To find the pressure at which B6PN5 (R32) has a minimum direct gap of 1.86 eV, within 0.01 eV, a series of optB88-vdW calculations was run in VASP. Structural relaxation was carried out in advance with rev-vdW-DF2, and the values were calculated for those structures. Runs can be performed at 0, 1, 2 and 4 GPa, and at no settings in between.

Starting from 0 GPa, the first result is 1.96 eV.

The opening run sat at one end of the available settings, and the value it produced was too high. The remaining candidates all lie on one side, so 1 GPa comes next. Its result is 1.93 eV.

From the last two runs, a linear estimate puts the target at about 3.3 GPa. The closest setting available is 4 GPa, and there the result is 1.86 eV.

This meets the target of 1.86 eV: at 4 GPa, the value is 1.86 eV, reached after three runs.